We want to find the share of Bi replaced by Sb at which ZrCoBi (half-Heusler) has a lattice parameter a of 6.1268 Å, give or take 0.0060 Å. To find it, we run PBE calculations in VASP 6.6.1. The available settings are limited to 0, 25, 50, 75 and 100 %.

The first run, at 100 %, gives 6.0967 Å.

The first run already used a setting at one end of the range, and its result came out too low. That leaves only the settings on one side, so the next run uses 75 %, which gives 6.1278 Å.

That is within the tolerance, so the search ends here.